This section describes a search for the biaxial strain in the (111) plane that brings the band gap of InP (zinc blende) to 1.231 eV, within 0.010 eV. All runs use HSE06@PBE in GPAW. The geometries were taken from an earlier relaxation carried out with PBEsol. The set of admissible settings is restricted to -1.5, -0.75, 0, +0.75 and +1.5 %.

The search begins at 0 %, where the result is 1.349 eV. Being above the target, this result calls for a second run to show the direction of change. At -1.5 %, the value is 1.399 eV.

The change moved away from the target. The search therefore turns to the opposite side, at +1.5 %, which gives 1.105 eV. With the target bracketed by 0 % and +1.5 %, the setting +0.75 % between them is chosen next. The result is 1.228 eV. The result matches the target within the tolerance, and the workflow stops after four runs.